**On the biaxial strain in the (111) plane required for a given electronic permittivity of SiC (zinc blende)**

The task is to find the biaxial strain in the (111) plane at which the electronic permittivity of SiC (zinc blende) reaches 6.922, within 0.010. This is answered by calculations with LDA in Quantum ESPRESSO. The geometries used here come from a relaxation carried out beforehand with PBEsol. A run may be performed at each of the settings -2, -1, 0, +1 and +2 %, but at no other setting.

The initial calculation at 0 % yields 6.971.

The value is too high, but the direction in which to move is not yet known. A second run is therefore made at +1 %, giving 7.024.

Drawing a straight line through the last two points puts the target near -0.9 %. The next run is therefore made at -1 %, the nearest available setting, and gives 6.927.

The target is thus met within the tolerance, and the search concludes after three runs.